Solution: a crystal among crystals of space group I4/mmm that contain copper with a set basal-plane product of resistivity and mean free path

Problem: find a crystal among 15 crystals of space group I4/mmm that contain copper with a basal-plane product of resistivity and mean free path of 15.222 ×10⁻¹⁶ Ω m², within 0.400 ×10⁻¹⁶ Ω m². Method: calculate the basal-plane product of resistivity and mean free path with PBEsol in GPAW 26.7.0, candidate by candidate.

We begin from earlier calculations, which give the following volume per atom for the candidates.

| candidate | volume per atom (Å³) |
|---|---|
| SrCu2Ge2 | 18.113 |
| CuPt3 | 14.255 |
| Cu2Pd | 12.531 |
| Hf2Cu | 18.168 |
| Nb2CuRu | 14.891 |
| CuRuW2 | 14.072 |
| LaCu2Ge2 | 17.681 |
| Cu2Ag | 13.248 |
| CuAg3 | 15.434 |
| LaCu2Si2 | 16.683 |
| Al3Cu | 14.854 |
| CuPd3 | 13.899 |
| Ta2CuRu | 15.006 |
| NiCu2 | 11.028 |
| Cu2Pt | 12.674 |

In crystals of space group I4/mmm that contain copper, as earlier results show, the basal-plane product of resistivity and mean free path is mostly larger where the volume per atom is larger. This points to which candidate to take. The first candidate is Al3Cu, with a basal-plane product of resistivity and mean free path of 5.970 ×10⁻¹⁶ Ω m². This is too low, so the next candidate should have a larger volume per atom: Hf2Cu, with 18.168 Å³. It gives 15.208 ×10⁻¹⁶ Ω m². Since this result lies within the tolerance, this crystal is the one sought.